We want the biaxial strain in the (001) plane at which Cd6TeSe2S3 (Cm) has a mean nearest-neighbour distance of 2.6246 Å, to within 0.0006 Å. To find it we run PBE in the unnamed plane-wave code at several settings. Runs are possible only at -1, -0.5, 0, +0.5 and +1 %.

We start at 0 % and get 2.6234 Å.

Our last value was too low, and since stretching a crystal usually moves its atoms apart, we know where to look next. The run at +0.5 % gives 2.6266 Å. We stop here with no setting that works. The results for 0 % and +0.5 % lie on either side of 2.6246 Å, and these two settings are next to each other, so there is nothing in between to try. Neither is within the tolerance. The closest is 0 %, giving 2.6234 Å, and a straight line between the two results crosses the target at about +0.19 %.